### Search over biaxial strain in the (001) plane for a target mean nearest-neighbour distance of YScIn2N4 (Pm)

The task is to find the biaxial strain in the (001) plane at which the mean nearest-neighbour distance of YScIn2N4 (Pm) reaches 2.30 Å, within 0.01 Å. This is determined by calculations with r2SCAN in VASP. Runs are limited to -1.5, 0, +1.5 and +3 %.

Run 1 at 0 % gives 2.32 Å.

So far the value is too high. It is known that stretching a crystal usually moves its atoms apart. The next setting is therefore -1.5 %, which gives 2.30 Å.

The result is within the tolerance, so no further runs are needed. Total: two runs.